Question: what share of As replaced by P gives AlGa3SbAs3 (Pmm2) a density of 4.023 g/cm³, within 0.050 g/cm³? The runs below use GFN1-xTB as implemented in tblite. Runs are available at 0, 33.3, 66.7 and 100 % and at no other settings.

Starting at 0 %, I get 4.924 g/cm³. My first run used the setting at one end of the range, and its result came out too high. That leaves only settings on one side, so I ran 66.7 % next, which gives 4.329 g/cm³. The value moved the right way but stopped short, so I try 100 %, further along. It gives 3.998 g/cm³. It matches the target of 4.023 g/cm³ within the tolerance. Search complete. I estimate by interpolation that exactly 4.023 g/cm³ corresponds to about 97.5 %.